Locating the pressure at which Ge7Sn (Cm) attains a given lattice parameter b

To establish the pressure that gives Ge7Sn (Cm) a lattice parameter b of 4.078 Å (tolerance 0.002 Å), a series of PET-MAD-S 1.6 calculations was performed with UPET. Runs are available at 0, 0.5, 1 and 2 GPa and at no other settings.

The first run was performed at 2 GPa and gave 4.057 Å.

It is known that pressure usually shortens the lattice parameters. With the current value too low, the search moved to 0.5 GPa, where the result was 4.091 Å.

From a linear estimate through the last two runs, the target should be reached at roughly 1.07 GPa. At 1 GPa, the closest accessible setting, the value was 4.079 Å.

The result is within the tolerance, and no further runs were needed. In total the search took three runs.